Search over strain along [111] under uniaxial stress for a target minimum direct gap of BeSe (zinc blende)

Which strain along [111] under uniaxial stress gives BeSe (zinc blende) a minimum direct gap of 4.244 eV within 0.010 eV? Calculations with PBEsol in Quantum ESPRESSO answer this. The accessible settings are limited to -3.6, -2.4, -1.2 and 0 %.

Starting from 0 % gives 4.288 eV.

Too high a value from the first run, made at the outermost setting, leaves one side to search. Running -2.4 % next yields 4.154 eV.

By a linear estimate, the target lies at about -0.8 %. The next run uses -1.2 %, the nearest available, and gives 4.242 eV.

That matches the target of 4.244 eV within the tolerance, and the search stops here.